## A screen of crystals of four elements for a chosen effective hole mass

To find a crystal with an effective hole mass of 0.13 mₑ (tolerance 0.03 mₑ) among 8 crystals of four elements, we calculated candidates individually with PBEsol in GPAW 26.7.0.

Values of the minimum direct gap from earlier calculations are available for all candidates and are collected in the table below.

| candidate | minimum direct gap (eV) |
|---|---|
| CaSnPbCl6 (P312) | 2.78 |
| Mg4ZnCdO6 (P2/m) | 2.54 |
| Cs2SnPbCl6 (P4/m) | 1.28 |
| Al3InSb2As2 (Amm2) | 0.30 |
| LuZnAgP2 (P3m1) | 0.75 |
| MgGaInTe4 (I-4) | 1.20 |
| Be3CdSe3S (R3m) | 2.53 |
| MgPbTeSe (P3m1) | 1.34 |

Guided by earlier results for crystals of four elements, candidates were chosen on the basis that a larger minimum direct gap mostly goes with a larger effective hole mass among them. Starting with CaSnPbCl6, we obtain an effective hole mass of 0.85 mₑ. Next, LuZnAgP2 was chosen for its smaller minimum direct gap of 0.75 eV, since the previous value was too high. It yields 0.16 mₑ. This crystal is therefore the one sought, and the search ended after two runs.